Setting the biaxial strain in the (010) plane for a target density in WMoN2 (Cc)

We look for the biaxial strain in the (010) plane that gives WMoN2 (Cc) a density of 12.843 g/cm³, within 0.010 g/cm³, using PBEsol calculations in GPAW. The available runs cover 0, +0.5, +1 and +1.5 % and nothing in between.

The first run, at 0 %, gives 12.915 g/cm³. So far the result is too high, and stretching a crystal usually lowers its density. That points the search toward +1 %, where the value becomes 12.766 g/cm³. A linear estimate from the last two results points to about +0.48 %. We run the nearest available setting, +0.5 %, and get 12.841 g/cm³. This lies close enough to the target to end the search.